The question is which of 10 crystals that contain nitrogen has an elastic constant C11 of 104.11 GPa, within 20.00 GPa. I calculate the elastic constant C11 for one candidate at a time with MACE-MPA-0 in MACE. Before starting, I collect the known volume per atom of each candidate from earlier calculations in a table.

| candidate | volume per atom (Å³) |
|---|---|
| Zr4NbN5 (I4/mmm) | 12.005 |
| HfTiCN (P4/mmm) | 11.018 |
| Nb2VCN2 (P-6m2) | 10.449 |
| CdGeN2 (R-3m) | 16.715 |
| Al2Ga2PN3 (P3m1) | 13.008 |
| ZrNbWN3 (I4mm) | 11.435 |
| ZrNb2WN4 (P3m1) | 11.051 |
| AlB2PN2 (I-4m2) | 9.304 |
| DyYN2 (P4/mmm) | 14.802 |
| Pt2NCl (P-4m2) | 15.979 |

Among crystals that contain nitrogen, a larger volume per atom has mostly gone with a lower elastic constant C11 in earlier results. I let this guide my choice.

I start with ZrNbWN3. Its elastic constant C11 comes out as 513.58 GPa.

Too high. The next candidate has a larger volume per atom: CdGeN2 (16.715 Å³). The result is 89.62 GPa.

With this crystal the target is met, and I end the search after two runs.